## Searching over the pressure to reach a target lattice parameter c for ZrReTe2S2 (P-6m2)

For ZrReTe2S2 (P-6m2), we looked for the pressure at which the lattice parameter c was 13.5016 Å, give or take 0.0200 Å. We ran rev-vdW-DF2 in CP2K 2026.2 at one setting after another. We could only run calculations at 0, 0.5, 1, 1.5 and 2 GPa, so we limited the search to these settings.

As a starting point we chose 0 GPa. The result was 13.6835 Å.

We were too high at this stage. Since pressure usually shortens the lattice parameters, we moved to 1 GPa, on the side that should correct this. That run gave 13.5124 Å.

This was close enough. The setting 1 GPa gave 13.5124 Å, and the search was finished after two runs.